## Screening crystals of three elements for a target density

Sought here is a crystal among 15 crystals of three elements with a density of 5.3 g/cm³, within 0.2 g/cm³. Values come from rev-vdW-DF2 in VASP 6.6.1, one candidate at a time.

Listed below: the known mean atomic mass of all candidates.

<table>
<tr><th>candidate</th><th>structure</th><th>mean atomic mass (u)</th></tr>
<tr><td>NbWS4</td><td>Cm</td><td>67</td></tr>
<tr><td>GaCCl</td><td>P-3m1</td><td>39</td></tr>
<tr><td>MgPbS2</td><td>R3m</td><td>74</td></tr>
<tr><td>TiTeSe</td><td>P2_1/m</td><td>85</td></tr>
<tr><td>ZrTeSe</td><td>P-6m2</td><td>99</td></tr>
<tr><td>Pb2TeSe</td><td>Pmn2_1</td><td>155</td></tr>
<tr><td>ZnCdO2</td><td>Pmmm</td><td>52</td></tr>
<tr><td>AlB2N3</td><td>Amm2</td><td>15</td></tr>
<tr><td>Sb2AsS2</td><td>C2/m</td><td>77</td></tr>
<tr><td>HfTa3Si4</td><td>Pm</td><td>104</td></tr>
<tr><td>CdGeTe2</td><td>I4/mcm</td><td>110</td></tr>
<tr><td>PbBi4Te7</td><td>P-3m1</td><td>161</td></tr>
<tr><td>RhAsSe3</td><td>C2/m</td><td>83</td></tr>
<tr><td>Sb3S3O2</td><td>I4/mmm</td><td>62</td></tr>
<tr><td>MgPbF4</td><td>Pmn2_1</td><td>51</td></tr>
</table>

Guiding the choice is a trend from earlier results for crystals of three elements: those with a higher mean atomic mass mostly have a higher density. A first calculation, for GaCCl, returns 4.2 g/cm³. With the value too low, Sb3S3O2 is tried next for its higher mean atomic mass of 62 u. Result: 5.4 g/cm³. The search ends here, after two runs: this crystal meets the target, 5.3 g/cm³.